This section seeks the pressure that brings the volume per atom of SiO2 (P6_322) to 15.58 Å³, within 0.10 Å³. The calculations are done with BLYP in Quantum ESPRESSO. Within this work, runs are possible at 0, 2, 4, 6 and 8 GPa and at no other settings.

At 0 GPa, the first run yields 16.68 Å³. It is known that pressure lowers the volume per atom. With the present value too high, the next run therefore uses 2 GPa, which yields 15.82 Å³. Since the last step did not go far enough, 4 GPa comes next, giving 15.14 Å³. The search ends without a match. Between 2 GPa and 4 GPa, which are neighbours among the available settings, the result passes the target of 15.58 Å³, yet both values stay outside the tolerance. Of the two, 2 GPa comes closest, at 15.82 Å³, and linear interpolation places the target near 2.7 GPa.